### Searching films with (001) faces that contain antimony for a wanted surface energy

Goal: among 13 films with (001) faces that contain antimony, one with a surface energy of 0.151 J/m², within 0.020 J/m². I run PBE in VASP on the candidates one after the other.

I collected the mean nearest-neighbour distance of the candidates from earlier calculations:

```
candidate       crystal structure    film  mean nearest-neighbour distance (Å)
PdBiSb(001)                   P-1  19.0 Å                                 2.79
PdSbTe(001)                 P2_13  10.0 Å                                 2.68
Cu2Sb(001)                 P4/nmm   6.1 Å                                 2.62
AuSb2(001)                   Pa-3  13.6 Å                                 2.77
Ru2Sb2TeS(001)               P2_1   6.0 Å                                 2.43
ScSb(001)               rock salt   5.9 Å                                 2.92
NiSb2(001)                   Pnnm   9.7 Å                                 2.49
HgSb4(001)                 P2_1/c  14.3 Å                                 2.85
NiSbS(001)                  P2_13  11.9 Å                                 2.39
PdSbS(001)                  P2_13   9.4 Å                                 2.49
In2Ni3Sb2(001)               C2/m  15.4 Å                                 2.59
CoSb2(001)                 P2_1/c  11.7 Å                                 2.50
SnSb(001)               rock salt   6.2 Å                                 2.95
```

Previous results for films with (001) faces that contain antimony link a larger mean nearest-neighbour distance with a lower surface energy in most cases, and I choose the next candidate with that in mind.

I started with Cu2Sb(001) and got 0.408 J/m². The result is above the target, so I picked PdBiSb(001), with a larger mean nearest-neighbour distance of 2.79 Å. Result: 0.334 J/m². Above target. Next candidate: ScSb(001), mean nearest-neighbour distance 2.92 Å, which is larger. It gives 0.506 J/m². ScSb(001) went the wrong way, contrary to the rule of thumb. Clearly the mean nearest-neighbour distance is not the only factor. To bring the value down I chose SnSb(001), whose mean nearest-neighbour distance of 2.95 Å is larger. Its result is 0.142 J/m². Good enough: this crystal meets the target, and it took four runs.